The task is to find, among 11 tin-doped crystals that contain antimony, a crystal whose substitution energy is 0.43 eV within 0.02 eV. We use SevenNet-l3i5 in SevenNet and calculate one candidate after the other.

We start from the change in volume per atom of each candidate, which earlier calculations provide. The values are collected below.

\begin{tabular}{lrrr}
\hline
candidate & crystal structure & defect & change in volume (\%) \\
\hline
AgSbO3 & Fd-3m & Sn-doped, cell of 40 atoms & 0.228 \\
AlGa3InSb5 & R3m & Sn-doped, cell of 30 atoms & -0.093 \\
Al6Sb3AsP2 & Cm & Sn-doped, cell of 48 atoms & 1.131 \\
AlGa3Sb4 & Pmm2 & Sn-doped, cell of 32 atoms & -0.134 \\
AlGaSbAs & Pmm2 & Sn-doped, −3\% biaxial strain in the (001) plane, cell of 32 atoms & 0.243 \\
AlInSbP & R3m & Sn-doped, cell of 28 atoms & 2.924 \\
Zr2CuSb3 & P-4m2 & Sn-doped, cell of 24 atoms & 0.271 \\
SrCuSb & P6\_3/mmc & Sn-doped, cell of 24 atoms & 0.186 \\
Sr2Ti2Sb2OF2 & I4/mmm & Sn-doped, cell of 36 atoms & 0.115 \\
AlInSbAs & P3m1 & Sn-doped, cell of 36 atoms & 0.259 \\
Cs3Sb2Br9 & P-3m1 & Sn-doped, cell of 28 atoms & -0.818 \\
\hline
\end{tabular}

We pick candidates with one trend in mind. In earlier results for tin-doped crystals that contain antimony, a larger change in volume per atom mostly came with a higher substitution energy.

For Sn-doped AlGa3Sb4, our first candidate, the calculation gives 0.38 eV.

Since we are below the target, we move to a larger change in volume per atom and try Sn-doped AlGa3InSb5, with a change in volume per atom of −0.093 %. This gives 0.29 eV.

The result for Sn-doped AlGa3InSb5 moved away from the target, against the rule of thumb. So the change in volume per atom is not all that counts. We continue the search. We need a higher result, which points to a larger change in volume per atom. Sn-doped Zr2CuSb3, with 0.271 %, gives 0.43 eV.

We are within the tolerance now, so the search stops here with this crystal after three runs.